A target Young's modulus among crystals of space group R3

Below, 10 crystals of space group R3 are examined one at a time until one has a Young's modulus within 6.0 GPa of 246.1 GPa. Each Young's modulus is calculated with SevenNet-l3i5 in SevenNet. Earlier calculations provide the volume per atom for all candidates. They are collected here.

| candidate | volume per atom (Å³) |
|---|---|
| Zr3HfZn4O12 | 12.114 |
| Sc2RuBiO6 | 12.828 |
| LuAl3O6 | 9.741 |
| Al3GaIn4S12 | 20.260 |
| ScAlO3 | 10.640 |
| TiCd2SnO6 | 12.971 |
| Al2CdGeO6 | 10.017 |
| SrCa3Sc2Ru2O12 | 12.563 |
| Co3WSi4 | 12.084 |
| AlGa3O6 | 9.715 |

Earlier results for crystals of space group R3 show that those with a larger volume per atom mostly have a lower Young's modulus. This guides the choice of the next candidate. For the first candidate, TiCd2SnO6, the Young's modulus comes out as 106.7 GPa. The value lies below the target. The next candidate, AlGa3O6, has a smaller volume per atom of 9.715 Å³ and yields 245.6 GPa. So this is the crystal that was looked for, and no further candidates need to be checked.